Selecting from crystals that contain aluminium by shear modulus

Which of 12 crystals that contain aluminium has a shear modulus of 36 GPa, within 4 GPa? To answer this, we calculate the shear modulus with PBE in the unnamed plane-wave code, one candidate at a time. Each candidate's volume per atom has been calculated before, and the values are summarised below.

| candidate | structure | volume per atom (Å³) |
|---|---|---|
| TiAlRu2 | Heusler | 14.1 |
| Al4AsP3 | I2_12_12_1 | 21.5 |
| LuAlGa2O6 | R3 | 10.5 |
| Al5GaAs3P3 | P31m | 22.2 |
| AlRh | R-3m | 14.3 |
| Mg2AlIn3S8 | R-3m | 22.1 |
| Al2RhRu | Heusler | 13.5 |
| ScAlGa2N4 | P-42m | 12.2 |
| Sc4Al3InN8 | C2/m | 10.6 |
| ZnAlGaSe4 | I-4 | 25.0 |
| AlInP2 | Cm | 23.4 |
| LiAlO2 | R-3m | 8.3 |

In earlier results for crystals that contain aluminium, the volume per atom and the shear modulus have mostly moved in opposite directions, so that a larger volume per atom usually means a lower shear modulus. We follow this pattern when choosing the next candidate.

1. The search starts with Al5GaAs3P3, which gives 42 GPa.
2. This is too high, so a crystal with a larger volume per atom comes next: AlInP2, with 23.4 Å³. It gives 38 GPa.

With this result the search ends: this crystal is the one that was looked for.